Target: a formation energy of -0.61 eV/atom, within 0.06 eV/atom. Candidates: 16 crystals that contain cadmium. Method: PBE in VASP, one crystal per run.

The table below gives the known mean atomic mass of each candidate.

| candidate | mean atomic mass (u) |
|---|---|
| ZnCdPb6Se8 (P2/m) | 128.30 |
| Zn2Al2CdO6 (R3m) | 35.74 |
| HgCdTe2 (F-43m) | 142.05 |
| Zn2Cd2TeSe3 (Fmm2) | 90.01 |
| Be3CdS4 (P3m1) | 33.46 |
| CdHgSb2S4Cl2 (Pmn2_1) | 75.57 |
| CdSnP2 (R3m) | 73.27 |
| Cd5Se2S3 (R3m) | 81.62 |
| Zn2CdSnO4 (P1) | 53.23 |
| Cd3CoSe2S2 (Amm2) | 77.28 |
| Cd4TeSeS2 (I-4m2) | 90.04 |
| Li2Cd4AuPt (R3m) | 106.95 |
| La2CdS4 (spinel) | 74.07 |
| CaCdC2O6 (P2_1/c) | 27.25 |
| Mg3Zn4CdSe8 (P3m1) | 67.41 |
| TiCd2GeO6 (R3) | 44.13 |

In earlier results for crystals that contain cadmium, candidates with a higher mean atomic mass mostly showed a higher formation energy. That trend guides the selection here. The first candidate is Mg3Zn4CdSe8, and its formation energy comes out at -0.88 eV/atom. The result falls short, so we pick Cd5Se2S3, with a higher mean atomic mass of 81.62 u. Its result is -0.62 eV/atom. This crystal meets the target of -0.61 eV/atom within the tolerance, so it is the one we were looking for, found after two runs.